Finding the strain along [001] under uniaxial stress at which Al3Ga2InP6 (Cm) reaches a set mean nearest-neighbour distance

For Al3Ga2InP6 (Cm), the strain along [001] under uniaxial stress is sought that brings the mean nearest-neighbour distance to 2.3739 Å, within 0.0004 Å, using PBEsol calculations in VASP 6.6.1. No setting other than -1.6, -0.8, 0, +0.8 and +1.6 % can be run.

Starting at 0 %, the value is 2.3704 Å.

The value so far is too low. Since stretching a crystal usually moves its atoms apart, the next run uses +0.8 %, which gives 2.3725 Å.

By a linear estimate the target lies at about +1.33 %. The run at +1.6 %, the nearest setting, gives 2.3747 Å.

The search ends without a match. The neighbouring settings +0.8 % and +1.6 % give results on either side of 2.3739 Å, both outside the tolerance. +1.6 % comes closest, with 2.3747 Å. Linear interpolation puts the target at about +1.31 %.